At which biaxial strain in the (001) plane does the volume per atom of AlGa3O6 (Cm) reach 10.10 Å³, within 0.01 Å³? I answer this with PBEsol calculations in VASP. For this exercise, runs are possible at -1.5, -1, -0.5 and 0 % only.

My first run, at 0 %, gives 10.23 Å³. With the value too high, I look at what we know: stretching a crystal usually gives it more volume. This points me to −0.5 %, and that run gives 10.16 Å³. By a straight line through the two most recent points, the target lies at about −0.93 %. At −1 %, the closest setting I can use, I get 10.10 Å³. That is within the tolerance, which ends the search.